Task: find the strain along [111] under uniaxial stress at which Na2O (antifluorite) has a minimum direct gap of 3.390 eV (tolerance 0.005 eV). Method: G0W0@PBE, in VASP. The geometries used here come from a relaxation with PBE. Runs can be made only at -2.4, -1.2, 0, +1.2 and +2.4 %.

First result, at +1.2 %, is 3.442 eV. The value is too high. One run does not give the direction, so a second run follows at +2.4 %: 3.391 eV. This is within the tolerance, and the search ends.